For C (P6_3/mmc), we look for the biaxial strain in the (0001) plane that gives a density of 2.31 g/cm³, accepting a deviation of 0.01 g/cm³. The runs are done with GPAW at the LDA level. Keep in mind that calculations are possible at 0, +1, +2 and +3 % and at no other settings.

We start at 0 % and obtain 2.33 g/cm³. Known from physics: stretching a crystal usually lowers its density. With the current value too high, the search moves to +2 % and obtains 2.23 g/cm³. The runs at 0 % and +2 % lie on either side of the target. A run at +1 %, between them, gives 2.28 g/cm³. The target of 2.31 g/cm³ is enclosed by the results for 0 % and +1 %, two neighbouring settings, but the tolerance is met by neither. The nearer result belongs to 0 % and is 2.33 g/cm³. If one joins the two results by a straight line, it crosses the target at about +0.4 %.